The task is to locate the share of As replaced by Sb for which the lattice parameter a of CdSiAs2 (I-42d) equals 5.8828 Å, with a tolerance of 0.0200 Å. All runs use PBEsol in VASP 6.6.1. Runs can be carried out at 0, 25, 50, 75 and 100 %, and at no other settings.

The search begins at 100 %, where the result is 6.2991 Å. Because the opening run at the extreme end of the range already produced a value above the target, the search could move in one direction only. At 50 % the result was 6.0933 Å.

Since the last step did not go far enough, the setting is moved further in the same direction, to 0 %, where the result is 5.8839 Å. This lies within the tolerance, and the search ends.